### Adjusting biaxial strain in the (11-20) plane to reach a specified volume per atom in CdS (wurtzite)

At which biaxial strain in the (11-20) plane does the volume per atom of CdS (wurtzite) reach 24.969 Å³, within 0.020 Å³? Calculations with PBEsol in VASP are used to find it. The choice of setting is restricted to 0, +0.5, +1 and +1.5 %.

Run 1, at +1.5 %: 25.145 Å³.

Stretching a crystal usually gives it more volume. With the value too high, +1 % is the next setting, and it yields 25.034 Å³.

A linear estimate from the last two runs puts the target near +0.71 %. The next run is at +0.5 %, the closest setting available, and gives 24.925 Å³.

No setting meets the tolerance. +0.5 % and +1 % are neighbours and bracket the target of 24.969 Å³, but neither result is close enough. The closest is +0.5 %, with 24.925 Å³. Linear interpolation between the two reaches 24.969 Å³ at about +0.70 %.